Selection from crystals that contain vanadium for a given elastic constant C33

Looking among 13 crystals that contain vanadium for an elastic constant C33 of 455.8 GPa within 30.0 GPa. Elastic constant C33 is calculated for one candidate at a time, with HSE06 in the unnamed plane-wave code. The table gives the formation energy of each candidate, taken from earlier calculations.

| candidate | structure | formation energy (eV/atom) |
|---|---|---|
| NbVMo2 | P4/mmm | -0.0919 |
| VMoSi2C4 | P3m1 | 0.0615 |
| TaV2N3 | R32 | -1.2892 |
| VMo7 | P4/mmm | -0.0637 |
| Nb2V | I4/mmm | 0.0523 |
| Nb2VC3 | P-3m1 | -0.6057 |
| Ta2VN3 | R32 | -1.2867 |
| VRuGe | P-6m2 | -0.3135 |
| V2Ga | I4/mmm | -0.2896 |
| VMo3N4 | P-3m1 | -0.5834 |
| V6CN2 | P-31m | -0.9539 |
| VW2N3 | R32 | -0.5282 |
| NbVN2 | P3m1 | -0.8239 |

Earlier results for crystals that contain vanadium show that those with a higher formation energy mostly have a lower elastic constant C33. This guides the choice.

Run 1 is VMo3N4, with elastic constant C33 at 843.7 GPa. The result is too high, so Nb2V follows, its formation energy higher at 0.0523 eV/atom. Result 247.4 GPa. The last two results, joined by a straight line, reach the target at a formation energy of approximately -0.1699 eV/atom. The next candidate is therefore NbVMo2 (-0.0919 eV/atom), giving 403.3 GPa. That is too low, so the next candidate has a lower formation energy: VRuGe, with -0.3135 eV/atom. It gives 452.3 GPa. This crystal meets the target of 455.8 GPa within tolerance. Search ends.